# Finding the biaxial strain in the (001) plane at which LuYSi2O7 (C2) has the desired in-plane stress

Calculations with PBE, run in VASP 6.6.1, are used to find the biaxial strain in the (001) plane that gives LuYSi2O7 (C2) an in-plane stress of 1.576 GPa within 0.300 GPa. Calculations are possible at -1.6, -0.8, +0.8 and +1.6 % and at no other settings.

Starting at −0.8 %, the result is −1.683 GPa.
The value obtained is too low. Physically, more stretching needs more tensile stress. The search accordingly proceeds to +1.6 %, with a result of 3.200 GPa.
A straight line through the last two runs reaches the target at about +0.80 %. The nearest setting available is +0.8 %, which gives 1.624 GPa.
Since this is within the tolerance, the search is closed, having taken three runs in total.

For reference, the runs are collected in the following table in the order carried out.

```
strain (%)  in-plane stress (GPa)
−0.8                       −1.683
1.6                         3.200
0.8                         1.624
```